The question is at what strain along [010] under uniaxial stress the volume per atom of ZrTi3Si8 (Amm2) equals 14.581 Å³, give or take 0.008 Å³. Each run is a PBEsol calculation in Quantum ESPRESSO. Keep in mind that runs are restricted to -0.8, 0, +0.8 and +1.6 %.

The search begins at 0 %, with a result of 14.532 Å³. So far the result is too low. We know that stretching a crystal usually gives it more volume. That points to +0.8 %, which gives 14.583 Å³. This meets the target, and we stop.